Which share of Pt replaced by Pd gives YbPt5 (P6/mmm) a Debye temperature of 226.45 K? The tolerance is 1.00 K. Runs with SevenNet-0 in SevenNet 0.13.0 settle this. The permitted settings are 20, 60, 80 and 100 %. Runs at other settings are not possible.

The first run, at 100 %, gives 252.05 K.
The opening run used the extreme setting at one end. Its value lay above the target. The remaining candidates all lie on one side of it. Of these, 80 % comes next. It yields 245.88 K.
By a linear estimate, the target lies near 17 %. The next run uses 20 %, which is nearest. It gives 226.65 K.
This lies within the tolerance, and the search ends.